The question is which strain along [100] under uniaxial stress brings the maximum zone-centre phonon frequency without LO shift of SiGe7 (P-4m2) to 376.0 cm⁻¹, within 0.6 cm⁻¹. Calculations with PET-OMAD-S in UPET 0.3.1 answer it. The available settings are -1, 0, +1 and +2 %. No others can be run.

Starting at 0 % yields 380.6 cm⁻¹. The value is too high, and one run gives no direction. So the next run is at +1 %. It gives 377.5 cm⁻¹. The last step went the right way, but not far enough. The next run goes further, to +2 %. It gives 374.4 cm⁻¹. Settings +1 % and +2 % are neighbours. Their results enclose 376.0 cm⁻¹. Neither is within the tolerance. The nearest result belongs to +1 %: 377.5 cm⁻¹. A linear estimate gives about +1.5 %.

Run log, in order of execution:

```json
[
  {"strain (%)": 0, "max. phonon at Γ, no LO shift (cm⁻¹)": 380.6},
  {"strain (%)": 1, "max. phonon at Γ, no LO shift (cm⁻¹)": 377.5},
  {"strain (%)": 2, "max. phonon at Γ, no LO shift (cm⁻¹)": 374.4}
]
```